Using CP2K with PBEsol, we calculate the formation energy of one candidate at a time until one of the 11 crystals that contain hafnium comes within 0.10 eV/atom of −1.91 eV/atom. Here are the candidates together with their known mean atomic mass.

```
candidate,structure,mean atomic mass (u)
HfRuPb2O6,I4mm,79
Hf2TiN,Cmmm,105
HfCo2Si2,I4/mmm,71
HfTiW2Mo2,Imm2,131
LiHf2,I4/mmm,121
ZrHfSe4,Pc,98
HfAu2Sn,Heusler,173
BaHfAl2O6,I-42m,47
HfSi2C3,P6_3mc,45
La4ZrHf2O12,R-3,63
HfNbPb2O6,I4mm,78
```

The search is guided by a trend seen in earlier results for crystals that contain hafnium, where a higher mean atomic mass mostly goes with a higher formation energy.

We begin with BaHfAl2O6, which gives −3.00 eV/atom. To bring the result up, we pick a crystal with a higher mean atomic mass, namely HfRuPb2O6 at 79 u. The calculation gives −1.87 eV/atom. This crystal is the one we were looking for, since its result lies within the tolerance of the target.